Which of 10 crystals that contain aluminium has a band gap of 2.506 eV, within 0.200 eV? Candidates are calculated one by one, using HSE06 in the unnamed plane-wave code. Structural relaxation was carried out separately, with PBEsol, prior to these calculations. The mean atomic mass of each candidate is already known and is listed below.

| candidate | mean atomic mass (u) |
|---|---|
| AlGa2BAs2N2 (Pm) | 44.39 |
| MnAlNiRh (Pmmm) | 60.88 |
| YAl6GaIn4N12 (P1) | 39.50 |
| Al3In2P5 (Imm2) | 46.55 |
| AlP (zinc blende) | 28.98 |
| AlGaIn4N6 (P3m1) | 53.34 |
| ScAlO3 (Pnma) | 23.99 |
| Al2Ga4As3P3 (C2) | 54.21 |
| AlIn2BN4 (I-4) | 40.43 |
| La2AlGaO6 (R-3) | 47.05 |

For crystals that contain aluminium, previous results indicate that the band gap is mostly smaller where the mean atomic mass is higher. The choice of the next candidate follows this trend.

Starting with ScAlO3, the band gap comes out at 5.175 eV. The value exceeds the target. We therefore moved to YAl6GaIn4N12, whose mean atomic mass is higher at 39.50 u, and obtained 2.807 eV. The last two results, joined by a straight line, point to a mean atomic mass of about 41.47 u. AlIn2BN4, with 40.43 u, is the closest remaining candidate and gives 2.538 eV. This is the crystal sought, and the search ends after three runs.